The aim is to find the biaxial strain in the (001) plane at which K2NiO2 (I4/mmm) has a density of 2.807 g/cm³, to within 0.006 g/cm³. The runs use PET-OMat-S in UPET 0.3.1. The available settings are -3, -2, -1 and 0 %, and no others.

The search begins at 0 %, with a result of 2.725 g/cm³.

The value so far is too low. Since stretching a crystal usually lowers its density, the next setting to try is -2 %. It gives 2.809 g/cm³.

This meets the target, and we stop.